## Search over biaxial strain in the (001) plane for a target band gap in HfSn3O8 (P2/m)

Using PBEsol in VASP 6.6.1, the biaxial strain in the (001) plane is varied until the band gap of HfSn3O8 (P2/m) lies within 0.02 eV of 1.67 eV. Only the settings -1.2, 0, +1.2 and +2.4 % were available for the runs.

The first run, at 0 %, gives 1.56 eV. A second run at +1.2 % is needed, because the value is too low and one point alone does not show the direction. It gives 1.46 eV. The last two runs, joined by a straight line, point to about -1.3 %. The run is made at -1.2 %, the nearest available setting, with a result of 1.68 eV. With this value inside the tolerance, the search stops after three runs.

The complete set of runs, in the order in which they were made, is given in the table below.

<table>
<tr><th>strain (%)</th><th>band gap (eV)</th></tr>
<tr><td>0</td><td>1.56</td></tr>
<tr><td>1.2</td><td>1.46</td></tr>
<tr><td>-1.2</td><td>1.68</td></tr>
</table>